# On the biaxial strain in the (10-10) plane needed for a given mean nearest-neighbour distance in TaMo2N3 (P-3m1)

The question here is the biaxial strain in the (10-10) plane at which TaMo2N3 (P-3m1) attains a mean nearest-neighbour distance of 2.1726 Å, within 0.0010 Å, and it is answered by calculations with PBEsol in the unnamed plane-wave code. Runs could be performed at -1.5, -0.75, 0, +0.75 and +1.5 % and at no other settings.

The first run, at −0.75 %, gives 2.1647 Å. Here the value was too low, and stretching a crystal usually moves its atoms apart. The next setting chosen on that basis was +0.75 %, giving 2.1786 Å.

The last two runs, joined by a straight line, point to about +0.10 %. The closest available setting, 0 %, gives 2.1732 Å. The result falls within the tolerance, which concluded the search.